Matching a target band gap within crystals that contain aluminium

To find a band gap of 0.47 eV within 0.06 eV among 8 crystals that contain aluminium, candidates are calculated one at a time with LDA in SIESTA 5.4.2. From earlier calculations, the candidates have the following formation energies.

```
candidate     structure  formation energy (eV/atom)
LiAlS2             P3m1                     -1.2887
AlIn2Sb2As         P3m1                     -0.1281
AlGa4Sb2AsP2         Cm                     -0.2698
AlAgSe2           I-42d                     -0.5469
Cr2Al            I4/mmm                     -0.1127
AlCuAg             Imma                     -0.1569
AlGa2AsP2          Imm2                     -0.4317
InAlSb2            R-3m                     -0.0177
```

For crystals that contain aluminium, earlier results indicate that the band gap is mostly smaller where the formation energy is higher. This guides the choice.

The first candidate, InAlSb2, gives 0.00 eV.

This is too low, so a crystal with a lower formation energy follows: AlGa4Sb2AsP2 (-0.2698 eV/atom), which gives 0.50 eV.

This is the crystal sought, and the search ends.